### Screening films that contain hydrogen for a target ionisation energy

The aim of this numerical experiment is to find, among 13 films that contain hydrogen, one whose ionisation energy is 7.256 eV within 0.200 eV. The ionisation energy is calculated with PBEsol in Quantum ESPRESSO 7.5, one candidate at a time.

Earlier calculations provide the band gap for every candidate, and these values are collected in the table below.

| candidate | crystal structure | film | band gap (eV) |
|---|---|---|---|
| LiHC2O2(010) | P-1 | 4.7 Å | 2.75 |
| LaH3(110) | Fm-3m | 5.8 Å | 0.89 |
| GaHO2(010) | Pnma | 4.5 Å | 2.74 |
| Na4H2BrCl(11-20) | – | 7 Å, Br at the surface | 3.31 |
| KHS(100) | P2_1/m | 8.4 Å | 3.00 |
| Mg3H2Cl4(100) | I4/mmm | 14.6 Å | 3.95 |
| Li2HCl(10-10) | R-3m | 4.8 Å | 3.47 |
| KH(110) | rock salt | 7.9 Å | 2.53 |
| KHF2(100) | I4/mcm | 8.4 Å | 6.84 |
| NaHO(010) | P2_1/m | 6.7 Å | 2.70 |
| Cs3HF2(001) | Immm | 19.2 Å | 2.22 |
| Ca2OsH6(111) | Fm-3m | 4.1 Å | 2.68 |
| CaH2(010) | Pnma | 7.1 Å | 2.96 |

Earlier results for films that contain hydrogen show that those with a larger band gap mostly also have a higher ionisation energy, and this guides the choice of the next candidate.

1. As the first candidate we take Na4H2BrCl(11-20). Its ionisation energy comes out at 5.008 eV.
2. The result is below the target, so we continue with Mg3H2Cl4(100), a candidate with a larger band gap (3.95 eV), and obtain 7.344 eV.

The crystal therefore matches the target within the tolerance and is the one the search was looking for.